Finding the pressure that gives AlGaBN3 (P3m1) its target lattice parameter a

The question for AlGaBN3 (P3m1) is at which pressure its lattice parameter a reaches 2.978 Å, within 0.001 Å. We answer it with PBE calculations in VASP 6.6.1. Keep in mind that the calculations can only be done at 0, 1.5, 3 and 4.5 GPa.

Starting point: 4.5 GPa, which gives 2.970 Å.

So far the result is too low. We know that pressure usually shortens the lattice parameters, so that points to 1.5 GPa as the next setting. It gives 2.985 Å.

A linear estimate from the last two points puts the target near 2.9 GPa, so we run the closest setting, 3 GPa, and get 2.978 Å.

The search ends here, since this is within the tolerance. Total: three runs.